Targeting a given band gap within crystals that contain aluminium

Target: a band gap of 1.80 eV within 0.10 eV, among 9 crystals that contain aluminium. Each candidate was calculated individually with r2SCAN+D4 using the unnamed plane-wave code. Earlier calculations give the following values of the volume per atom for the candidates.

```
candidate	structure	volume per atom (Å³)
AlGa4InP6	R3	20.92
AlB3N4	Imm2	9.93
Al4Se3S	P3m1	24.30
Al6SbAs3P2	Cm	22.82
NaAl3Ag2O6	C2/m	10.08
Al2Ga3BiAs4	R3m	24.22
Al3In2As3P2	R3m	23.77
AlGa3O6	R3	9.27
Al3GaAs2P2	P-1	22.01
```

Among crystals that contain aluminium, a larger volume per atom has mostly gone with a smaller band gap in earlier results, and the selection was made accordingly. The search starts with Al3GaAs2P2, which gives 0.64 eV. To raise the result, a candidate with a smaller volume per atom was selected: AlGa4InP6, with 20.92 Å³. It gives 1.73 eV. This crystal meets the criterion, and the search stops here.